### Biaxial strain in the (110) plane as a control of the volume per atom in SiGeSn2O8 (I-4)

This section locates, by MACE-MPA-0+D3(BJ) calculations in MACE, the biaxial strain in the (110) plane for which the volume per atom of SiGeSn2O8 (I-4) equals 10.14 Å³ within 0.01 Å³. Calculations are available only at -0.8, 0, +0.8 and +1.6 %.

A first run at 0 % returns 10.22 Å³.

It is known that stretching a crystal usually gives it more volume. As the result was too high, the search moved to −0.8 % and obtained 10.14 Å³.

This value falls within the tolerance, and no further runs are needed.